The search looked for a Debye temperature of 319 K, within 20 K, among 9 crystals of four elements. Each candidate was calculated in turn in MACE 0.3.16 at the MACE-MPA-0 level. The volume per atom of each candidate, known from earlier calculations, was as follows.

```
candidate	volume per atom (Å³)
FeCoNi2B4 (Cm)	7.882
AlIn2As2P (Imm2)	26.192
Sr2HfSnO6 (C2/m)	13.770
Ga4SiGeSe2 (I-4)	24.074
TiCoPtRu (Pmmm)	13.849
CaBiAsO6 (P312)	13.618
Ti2NbCN2 (P3m1)	10.169
ZnCdHgS3 (P3m1)	24.471
Ta3Nb2VN3 (Cm)	13.204
```

For crystals of four elements, earlier results indicated that the Debye temperature was mostly lower where the volume per atom was larger. This rule guided the search.

1. For the first candidate, Sr2HfSnO6, the result was 475 K.
2. Since the value exceeded the target, the next candidate was Ga4SiGeSe2, with a larger volume per atom of 24.074 Å³. Its result was 240 K.
3. Since the value fell short of the target, the next candidate was TiCoPtRu, with a smaller volume per atom of 13.849 Å³. Its result was 409 K.

The search stopped at this point. Its guiding rule, applied to the results obtained so far, pointed to a volume per atom between 13.849 Å³ and 24.074 Å³. No untried candidate had a volume per atom in that interval. The nearest value found was 240 K, for Ga4SiGeSe2.